The task: find which of 10 crystals of space group C2/m that contain oxygen reaches an effective hole mass of 0.400 mₑ, within 0.050 mₑ, calculating one candidate at a time with PBEsol in the unnamed plane-wave code.

The table lists the minimum direct gap of each candidate from earlier calculations.

```
candidate,minimum direct gap (eV)
Ba2Sn3O8,2.773
TiSi3O8,1.745
LuGaO3,2.780
Cs2CuAgO2,1.254
Li3Ag5O4,0.848
LiCu7O4,0.930
Ti3GeO8,1.414
Mg2TiGeO6,2.463
Al4SnO8,3.594
SiGe3O8,2.245
```

The choice is guided by earlier results for crystals of space group C2/m that contain oxygen: where the minimum direct gap is larger, the effective hole mass is mostly larger as well.

Calculated first, Cs2CuAgO2 gives 0.755 mₑ. The value is too high, so LiCu7O4 is tried next for its smaller minimum direct gap of 0.930 eV. It gives 0.425 mₑ. The search therefore ends here with the crystal sought.